Using UPET and PET-OMat-S, the elastic constant C13 is calculated for candidates from a set of 11 crystals of space group R3m that contain nitrogen, one at a time, until a value within 4 GPa of 88 GPa is found.

The candidates and their formation energy, as obtained in earlier calculations:

| candidate | formation energy (eV/atom) |
|---|---|
| B4As2PN | 0.0165 |
| AlGa4P4N | -0.3887 |
| ZrHf3CN3 | -1.6307 |
| ZrTi4V2N7 | -1.5409 |
| HfVN2 | -1.1651 |
| YGaIn3N5 | -0.3164 |
| Sc2GaIn2N5 | -0.6588 |
| YSc2In2N5 | -1.0087 |
| ScAl2In2N5 | -0.7880 |
| AlGaSbN | -0.0694 |
| ZrTi2Cr2N5 | -1.2272 |

Earlier results for crystals of space group R3m that contain nitrogen show that those with a higher formation energy mostly have a lower elastic constant C13. This guides the choice of candidates.

1. For AlGa4P4N, the first crystal calculated, the elastic constant C13 comes out as 40 GPa.
2. Since the value falls short of the target, the search moves to a lower formation energy. YSc2In2N5, at -1.0087 eV/atom, gives 84 GPa.

The result agrees with the target of 88 GPa within the tolerance. This crystal is therefore the one sought, found after two runs.